Selecting a crystal from point defects in crystals that contain magnesium by its substitution energy

The substitution energy of 11 point defects in crystals that contain magnesium is to be calculated with PBEsol in Quantum ESPRESSO 7.5, one candidate at a time, until one meets -0.420 eV within 0.100 eV. For each candidate, the distance to the site's neighbours has already been calculated, and these values are collected in the following table.

| candidate | crystal structure | defect | mean distance to neighbours (Å) |
|---|---|---|---|
| MgAlInO4 | R3m | Pb-doped, cell of 28 atoms | 2.182 |
| Mg2ZnCdTe4 | P3m1 | Al-doped, cell of 32 atoms | 2.681 |
| Mg2Ge | antifluorite | P-doped, cell of 24 atoms | 2.777 |
| MgNi | CsCl type | Au-doped, cell of 32 atoms | 2.682 |
| Mg3ZnO4 | Pm-3m | Li-doped, cell of 32 atoms | 2.149 |
| MgGeAs2 | I-42d | In-doped, cell of 32 atoms | 2.609 |
| MgRuSn4 | I4/mcm | Pt-doped, cell of 24 atoms | 2.884 |
| MgZn2 | cubic Laves | Hf-doped, cell of 24 atoms | 2.999 |
| MgRh6P4 | P-6m2 | As-doped, cell of 33 atoms | 2.507 |
| MgZn5O6 | P31m | Cl-doped, cell of 36 atoms | 2.396 |
| MgZnO2 | R-3m | Ga-doped, cell of 28 atoms | 2.081 |

The choice of candidates was guided by earlier results for point defects in crystals that contain magnesium, in which a larger distance to the site's neighbours mostly came with a lower substitution energy.

1. The first calculation, for Cl-doped MgZn5O6, yields 2.201 eV.
2. The value exceeds the target, so the next candidate has a larger distance to the site's neighbours. This is P-doped Mg2Ge, with 2.777 Å, and it gives -0.417 eV.

This is the crystal that was sought, and the search ends here.